Finding the biaxial strain in the (0001) plane that gives Ga3Ni2 (P-3m1) a chosen basal-plane Drude plasma energy

Suppose we need the basal-plane Drude plasma energy of Ga3Ni2 (P-3m1) to be 5.796 eV, within 0.009 eV. We find the biaxial strain in the (0001) plane that achieves this by calculating with PBEsol in the unnamed plane-wave code at one setting after another. The calculations can only be run at the following settings: -1, 0, +1 and +2 %.

To start, we try 0 %, which gives 5.906 eV.
This is too high, and a single run does not tell us which way to go. So we make a second run, at -1 %, which gives 5.929 eV.
The change went in the wrong direction, so the next run is at +1 %, on the opposite side, giving 5.800 eV.
The value is within the tolerance, which completes the search after three runs.

The table below lists every run described above, in the order in which it was made.

\begin{tabular}{lr}
\hline
strain (\%) & basal-plane Drude plasma energy (eV) \\
\hline
0 & 5.906 \\
-1 & 5.929 \\
1 & 5.800 \\
\hline
\end{tabular}